We want to find the pressure at which Si (Pm-3m) has a mean nearest-neighbour distance of 2.4622 Å, give or take 0.0030 Å. To find it, we run r2SCAN in GPAW. We can only run the calculation at a fixed set of settings, namely 0, 2.5, 5 and 10 GPa.

The first run, at 0 GPa, gives 2.5262 Å. The current value is too high. It is known that pressure usually brings the atoms closer together. Following that, the next setting is 2.5 GPa, with a result of 2.5074 Å. A linear estimate from the last two points puts the target near 8.5 GPa. So we go to 10 GPa, the closest available setting, and get 2.4603 Å. This result is within the tolerance, which ends the search.